Using PBE in VASP, we look for the share of Ge replaced by Si that brings the volume per atom of KNaGeAs2 (C2) to 28.46 Å³, allowing a tolerance of 0.07 Å³. Calculations are available only at the following settings: 0, 25, 50, 75 and 100 %.

Starting at 25 %, the result is 28.93 Å³. Being above the target, this result calls for a second run to fix the direction. At 75 %, the value is 28.25 Å³. Fitting a straight line to the last two results gives an estimate of about 60 %. The nearest available choice is 50 %, where the calculation returns 28.60 Å³. The search ends without a suitable setting. The target, 28.46 Å³, falls between the results for 50 % and 75 %, two adjacent settings, and neither lies within the tolerance. The nearer result is that of 50 %, at 28.60 Å³. Interpolating linearly between them suggests the target would be reached near 60 %.